Finding the biaxial strain in the (001) plane at which InP (zinc blende) reaches a target band gap

Question: what biaxial strain in the (001) plane gives InP (zinc blende) a band gap of 2.24 eV, within 0.02 eV? The runs below use r2SCAN0 as implemented in VASP 6.6.1. All calculations start from structures relaxed with PBEsol. Available settings: -1.2, 0, +1.2 and +2.4 %. Calculations at other settings are not possible.

I start at 0 % and obtain 2.38 eV. This is too high. A single run does not tell me the direction, so I add a run at +2.4 % and get 2.08 eV. Drawing a straight line through the last two results puts the target near +1.1 %. At +1.2 %, the nearest setting, I obtain 2.23 eV. This result lies within the tolerance of the target, and I stop after three runs.